For MgSe (wurtzite) we are looking for the thickness of a film with (10-10) faces that gives a band gap of 2.73 eV, with a tolerance of 0.01 eV. The calculations use PBEsol in VASP 6.6.1. Keep in mind that runs are possible only at 7.3, 11, 14.6 and 18.3 Å, and at no other setting.

Starting at 11 Å, we get 2.59 eV. That falls short of the target. Since one run can't show the direction, we also try 18.3 Å, which gives 2.50 eV. That made things worse, which tells us to go the other way. At 7.3 Å we get 2.72 eV. This result is close enough to the target of 2.73 eV, which ends the search.

Here are all the runs described above, in the order they were made.

| thickness (Å) | band gap (eV) |
|---|---|
| 11 | 2.59 |
| 18.3 | 2.50 |
| 7.3 | 2.72 |